**Finding the pressure that gives AlGa2Sb3 (Imm2) a chosen lattice parameter b**

Here the pressure serves as the setting to be tuned. The goal is a lattice parameter b of 12.9880 Å for AlGa2Sb3 (Imm2), within 0.0200 Å, as calculated with PET-MAD-S 1.6+D3(BJ) in UPET 0.3.1. The calculations are available only at the following settings: 0, 1.5, 3, 4.5 and 6 GPa.

At 6 GPa, the result is 12.5918 Å.

The value obtained so far was too low. It is known that pressure usually shortens the lattice parameters. The next run therefore used 4.5 GPa, on the side this points to. It gave 12.6751 Å.

Following a straight line through the two latest results, the target should lie near -1.1 GPa. The run is made at 0 GPa and yields 12.9867 Å.

With this result, the target of 12.9880 Å is met within the tolerance. The search is complete.